The question here is which of 14 films that contain zinc has a work function of 4.07 eV, within 0.06 eV. We calculate the work function one candidate at a time with PBEsol in the unnamed code.

Here is the mean nearest-neighbour distance for each candidate, known from earlier calculations:

```
candidate             crystal structure                     film  mean nearest-neighbour distance (Å)
Th3LaZn2(110)                      Fmm2                    4.8 Å                                 2.94
LaMg2Zn2(100)                    I4/mmm                    6.5 Å                                 2.72
Sr3Zn3Au11Pt4(100)                    –  11 Å, Pt at the surface                                 2.71
ScZnPd(100)                        Cmcm                    4.3 Å                                 2.61
Zn2Al7(10-10)                     P-31m                    8.5 Å                                 2.70
ZnGaCuIr(100)                         –  10 Å, Cu at the surface                                 2.54
Th4ZnCu(101)                          –   9 Å, Zn at the surface                                 2.95
Zn5Au(10-10)                      P-62m                   16.5 Å                                 2.63
Th2Zn3Cd3(0001)                       –  10 Å, Zn at the surface                                 2.86
Zn2Cu2AgAuPt2(110)                    –   9 Å, Au at the surface                                 2.60
Zn2NiPt(110)                          –   9 Å, Ni at the surface                                 2.51
Zn2Sn2SeO5(001)                       –  12 Å, Se at the surface                                 2.03
Zn5Ga5Cu3Ag2Ir5(100)                  –  10 Å, Ag at the surface                                 2.58
ZnGa2Ni(10-10)                    P-3m1                   13.3 Å                                 2.37
```

Among films that contain zinc, earlier results show that a larger mean nearest-neighbour distance mostly comes with a smaller work function. This guides which candidate we try next. We start with Th3LaZn2(110), and its work function comes out as 3.26 eV. With the value below the target, ScZnPd(100) is tried next for its smaller mean nearest-neighbour distance of 2.61 Å. The result is 4.06 eV. That settles it: this is the crystal we were looking for, found after two runs.